### Screening crystals that contain gallium for a target Young's modulus

Here we search for a Young's modulus of 85 GPa, within 4 GPa, among 10 crystals that contain gallium. Candidates are calculated one at a time with PET-OMAD-S in UPET.

The table below lists the volume per atom for each candidate, taken from earlier calculations.

| candidate | structure | volume per atom (Å³) |
|---|---|---|
| Ga3B2P5 | R3m | 16.46 |
| Zr2GaSb | Amm2 | 20.48 |
| Al5GaSb2As4 | P3m1 | 24.87 |
| ZnAlGaSe4 | I-4 | 23.54 |
| AlGa2In2Sb5 | C222 | 30.99 |
| LiGaO2 | R-3m | 8.84 |
| AlGa3In8P12 | P1 | 23.57 |
| GaInBiAs | Pmm2 | 29.79 |
| GaInCu2S4 | I-42m | 19.46 |
| Al2Ga3InP6 | P1 | 21.04 |

Among crystals that contain gallium, earlier results show the Young's modulus mostly falling as the volume per atom rises: a larger volume per atom usually means a lower Young's modulus. This guides the search.

For Ga3B2P5, our first candidate, the calculation gives 150 GPa.

The result is above the target. We therefore pick a crystal with a larger volume per atom, Al5GaSb2As4 (24.87 Å³), and get 83 GPa.

That meets the target of 85 GPa within the tolerance, so this is the crystal we wanted.